### Matching a required lattice parameter a of YS (rock salt) through the share of S replaced by Se

This search looked for the share of S replaced by Se that gave YS (rock salt) a lattice parameter a of 5.52 Å, within 0.01 Å. The lattice parameter a was calculated with PBEsol, using VASP. Runs were possible only at the settings 0, 25, 50, 75 and 100 %, so the calculations were limited to these values.

The first setting tried was 50 %, and the result was 5.58 Å.

The value was above the target. Since one run could not show the direction, a second run was made at 25 %, which gave 5.52 Å. At 25 % the value was 5.52 Å, which met the target. The search took two runs.